Biaxial strain in the (001) plane as a control on the volume per atom of CoNi2PdSi4 (Pm)

For CoNi2PdSi4 (Pm), we search for the biaxial strain in the (001) plane that yields a volume per atom of 12.32 Å³ within 0.04 Å³, running r2SCAN calculations in VASP. Runs are available at -3, -1.5, 0, +1.5 and +3 % and at no other settings.

The first run, at 0 %, gives 12.51 Å³. The value so far is too high. Since stretching a crystal usually gives it more volume, the search moves to −3 %, which gives 12.11 Å³. Drawing a straight line through the two latest results puts the target near −1.4 %. At −1.5 %, the closest setting on offer, the result is 12.31 Å³. With this result inside the tolerance, the search concludes.

The next table sets out each of these runs in the order in which they were performed.

```
strain (%)  volume per atom (Å³)
0                          12.51
−3                         12.11
−1.5                       12.31
```